Finding the biaxial strain in the (010) plane at which Ta3NbN4 (Imm2) reaches a target volume per atom

This section determines which biaxial strain in the (010) plane brings the volume per atom of Ta3NbN4 (Imm2) to 11.18 Å³ within 0.01 Å³, using PET-OMat-S in UPET. Calculations are available only at -0.5, 0, +0.5 and +1 %.

At +0.5 %, the starting point, the value is 11.09 Å³. It is known that stretching a crystal usually gives it more volume. Given a result that is too low, the search continued with +1 %, which gave 11.18 Å³. This lies within the tolerance, and the search ends after two runs.